For LiScCoH5 (P4/nmm), the biaxial strain in the (001) plane is sought at which the in-plane stress comes to -5.360 GPa, with a tolerance of 0.400 GPa. The runs are PET-OMat-S calculations performed in UPET. Runs can be performed at -3, -1.5, +1.5 and +3 % and at no other settings.

At +3 %, the first calculation yields 3.756 GPa. The current value is too high. It is known that more stretching needs more tensile stress. The search therefore moves to +1.5 %, which yields 1.974 GPa.

A linear estimate from the last two runs gives about -4.7 %. Since -3 % is the nearest available setting, it is used next, yielding -5.181 GPa. The result is within the tolerance, so the search is complete after three runs.